Which biaxial strain in the (001) plane gives Cu2ZnSnSe4 (I-4) the strain normal to the plane I want

At which biaxial strain in the (001) plane does the strain normal to the plane of Cu2ZnSnSe4 (I-4) reach −2.63 %, within 0.30 %? I answered this with PBEsol calculations in the unnamed plane-wave code. Runs are possible at -2, -1, +1 and +2 % and at no other settings.

I started at −1 %, which gives 1.28 %. The result so far is too high. Since a crystal that is stretched in a plane usually gets thinner across it, I moved to +1 %, which gives −1.28 %.

From a linear estimate over the last two runs, the target should be near +2.1 %. The nearest setting I can use is +2 %: −2.57 %. The target of −2.63 % is met within the tolerance, and the search stops.